## A target basal-plane lattice thermal conductivity at 300 K among crystals of space group P-3m1

Below, 11 crystals of space group P-3m1 are examined one at a time until one has a basal-plane lattice thermal conductivity at 300 K within 0.4 W/(m K) of 10.9 W/(m K). Each basal-plane lattice thermal conductivity at 300 K is calculated with PBEsol in VASP. The mean atomic mass of each candidate is already known and is listed below.

```
candidate   mean atomic mass (u)
Rb2PdC2                    60.28
GaInAg2O4                  58.03
NaLi2LaSb2                 69.88
BaMg2Bi2                  120.78
MgAl2C2                    20.46
Cs2PdC2                    79.25
AlIn2N3                    49.77
K2PdC2                     41.73
BaCa2Sb2                   92.20
Sr2CaO3                    43.89
SrMg2N2                    32.85
```

The choice is guided by what earlier results show for crystals of space group P-3m1: where the mean atomic mass is higher, the basal-plane lattice thermal conductivity at 300 K is mostly lower.

The search begins with Rb2PdC2, and the result is 1.7 W/(m K). Too low. Moving to a lower mean atomic mass, the search takes MgAl2C2, at 20.46 u, which returns 20.0 W/(m K). A linear estimate from the last two results points to a mean atomic mass of about 40.26 u. The closest candidate left is K2PdC2, at 41.73 u. It gives 1.9 W/(m K). Drawing a straight line through the last two results, we expect the target near a mean atomic mass of 31.15 u. SrMg2N2, with 32.85 u, is the nearest remaining candidate and gives 10.9 W/(m K). So this is the crystal that was looked for, and no further candidates need to be checked.